The question is at which strain along [1-100] under uniaxial stress the density of Al2O3 (R-3c) reaches 4.038 g/cm³, within 0.004 g/cm³. I answered it with rigid-ion Morse calculations in LAMMPS 22 Jul 2025. The runs are limited to -1.5, 0, +1.5 and +3 %.

At 0 %, the first result is 4.061 g/cm³.

The current value is too high. The relevant fact here is that stretching a crystal usually lowers its density. Following it, the next setting is +1.5 %. That run gives 4.035 g/cm³. That is within the tolerance, so the search stops here.